Matching a target formation energy within a set of crystals that contain tantalum

The question is which of 10 crystals that contain tantalum has a formation energy of -2.1239 eV/atom, within 0.0900 eV/atom. The formation energy is calculated for one candidate at a time with PBE in GPAW.

From earlier calculations, the mean nearest-neighbour distance of each candidate is already known:

| candidate | mean nearest-neighbour distance (Å) |
|---|---|
| Cs2TaNbO6 (Fm-3m) | 2.242 |
| Na2TaSbO6 (P2_1/c) | 2.073 |
| TiTaNb2C4 (P2/m) | 2.213 |
| TaWSi2Ge2 (C2/m) | 2.705 |
| TaPb2BiO6 (P4/mmm) | 2.243 |
| TiTaNbN3 (Imm2) | 2.151 |
| ScTaGe2Pb2 (C2) | 2.853 |
| Hf2TiTaO8 (P-4m2) | 2.032 |
| TaCrCo (P3m1) | 2.593 |
| Ti3Ta5C4 (P3m1) | 2.295 |

To choose the next candidate, it helps that for crystals that contain tantalum a larger mean nearest-neighbour distance has mostly gone with a higher formation energy in earlier results. I started with TiTaNbN3, whose formation energy comes out as -1.2116 eV/atom. The value is above the target. A crystal with a smaller mean nearest-neighbour distance is needed, so I took Hf2TiTaO8 (mean nearest-neighbour distance of 2.032 Å), and it gives -3.0046 eV/atom. From a straight line through the two most recent results, the target should sit at a mean nearest-neighbour distance of about 2.090 Å. The best match left is Na2TaSbO6 at 2.073 Å, giving -2.0920 eV/atom. This crystal matches the target within tolerance, which ends the search.